At which biaxial strain in the (100) plane does the mean nearest-neighbour distance of B2AsN (P-4m2) come to 1.794 Å, within 0.001 Å? Calculations with PBE, performed in CP2K, are used to answer this. Only the following settings can be evaluated: -1, 0, +1 and +2 %.

The starting point is 0 %. The result there is 1.788 Å. At this stage the result is too low. It is known that stretching a crystal usually moves its atoms apart. The search therefore moves to +1 %, where the value is 1.794 Å. This satisfies the tolerance, and the search is concluded.